**Dependence of the bulk modulus of CdTe (zinc blende) on share of Te replaced by Se**

Using PBE in VASP 6.6.1, we search for the share of Te replaced by Se at which CdTe (zinc blende) has a bulk modulus of 37.6 GPa, to within 0.5 GPa. Calculations are available only at 0, 25, 50, 75 and 100 %.

We begin at 50 %, which gives 41.6 GPa. Since the result exceeds the target and the direction of change is not yet known, a second run follows at 100 %, yielding 47.0 GPa. We reverse direction to 0 %, since the previous step led away from the target. This gives 37.3 GPa. The target of 37.6 GPa is thus met within the tolerance, and the search stops here.